We search for the pressure that brings the density of Ga2SbAs (R3m) to 5.313 g/cm³ within 0.030 g/cm³, using PET-OMat-S in UPET 0.3.1. The setup permits calculations at 0, 1.5, 3, 4.5 and 6 GPa and at no other settings.

At 0 GPa, the first run yields 5.185 g/cm³. The current result is too low, and pressure raises the density. The search therefore tries 1.5 GPa next and obtains 5.328 g/cm³. That meets the target of 5.313 g/cm³ within the tolerance, and the search stops.